# Adjusting biaxial strain in the (110) plane to reach a set minimum direct gap for MgF2 (rutile)

Calculations with TM in VASP 6.6.1 serve to determine the biaxial strain in the (110) plane at which MgF2 (rutile) reaches a minimum direct gap of 6.927 eV, within 0.020 eV. The accessible settings are limited to 0, +1, +2 and +3 %, and no intermediate values can be run.

Starting at 0 %, the result is 7.050 eV. With the first run at the end of the available range and its result too high, all remaining candidates lie on one side. +2 % is tried next and gives 6.810 eV. A straight line through the last two runs reaches the target at about +1.0 %. The nearest available setting is +1 %, which gives 6.929 eV. This is within the tolerance of the target, and the search ends.

Listed in the following table are all runs, in the order they were made.

| strain (%) | minimum direct gap (eV) |
|---|---|
| 0 | 7.050 |
| 2 | 6.810 |
| 1 | 6.929 |